The search runs over 14 crystals that contain tungsten. The target mean nearest-neighbour distance is 2.66 Å, within 0.01 Å. One candidate at a time gets a PBE+D3(BJ) calculation in GPAW.

We do know the mean atomic mass of every candidate. The table lists it:

\begin{tabular}{lrr}
\hline
candidate & structure & mean atomic mass (u) \\
\hline
W4As3Te2Cl3 & Pm & 110.14 \\
ZrWTe2Se2 & P2/m & 114.70 \\
WS3 & P-42\_1m & 70.00 \\
W3MoSe8 & P6\_3/mmc & 106.60 \\
NbWMoS6 & Cm & 62.78 \\
Ta4WS8 & P-3m1 & 89.55 \\
VWMo2S8 & Pmm2 & 56.93 \\
WSi2 & I4/mmm & 80.00 \\
TaW2MoSe8 & P3m1 & 106.36 \\
ReWMo2S8 & P3m1 & 68.20 \\
TiNbW2S8 & P3m1 & 63.74 \\
W3SnSe3S5 & P3m1 & 88.95 \\
HfW2S6 & P3m1 & 82.06 \\
TaWSe4 & C2/m & 113.45 \\
\hline
\end{tabular}

Earlier results for crystals that contain tungsten show a trend. Those with a higher mean atomic mass mostly have a larger mean nearest-neighbour distance. We use this to guide the choice.

We start with W3MoSe8. The result is 2.53 Å.

The value is below the target. Next comes a crystal with a higher mean atomic mass: ZrWTe2Se2, at 114.70 u. Its result is 2.66 Å.

This is close enough to 2.66 Å. So this crystal is the one we wanted.